The task is to find, among 12 crystals of four elements, a crystal whose refractive index is 2.483 within 0.050. Each candidate is calculated in turn with PBEsol, using VASP. The table below gives the minimum direct gap of each candidate, taken from earlier calculations.

\begin{tabular}{lrr}
\hline
candidate & structure & minimum direct gap (eV) \\
\hline
RbAg2PS4 & I-42m & 1.7 \\
K3NaTe2O6 & P-3 & 3.8 \\
K2GePbO4 & C2 & 3.0 \\
YAl2InN4 & I-4 & 2.2 \\
ScAlIn2N4 & R-3m & 1.8 \\
YScGaN3 & P3m1 & 1.7 \\
Mg2GeSnP4 & I-4 & 1.5 \\
Li2Ga2TeSe3 & C2 & 2.0 \\
Ba2CdWO6 & Fm-3m & 3.3 \\
BaW2PbO8 & I-4 & 3.8 \\
Cs2CdS2O6 & R-3m & 3.5 \\
KLaZr2O6 & P4/mmm & 3.2 \\
\hline
\end{tabular}

Earlier results for crystals of four elements show that those with a larger minimum direct gap mostly have a lower refractive index. We use this to guide the choice.

For the first candidate, KLaZr2O6, we obtain a refractive index of 2.185.

Since the value is too low, we choose K2GePbO4, with a smaller minimum direct gap of 3.0 eV, and obtain 1.956.

This result for K2GePbO4 runs against the rule of thumb, showing that other things besides the minimum direct gap matter. The search continues. To bring the value up, we move to Li2Ga2TeSe3, whose minimum direct gap of 2.0 eV is smaller. Its result is 2.547.

A linear estimate from the last two results points to a minimum direct gap of roughly 2.1 eV. Among those not yet tried, YAl2InN4 lies nearest with 2.2 eV, and we obtain 2.499.

This is the crystal we were looking for, so the search ends here.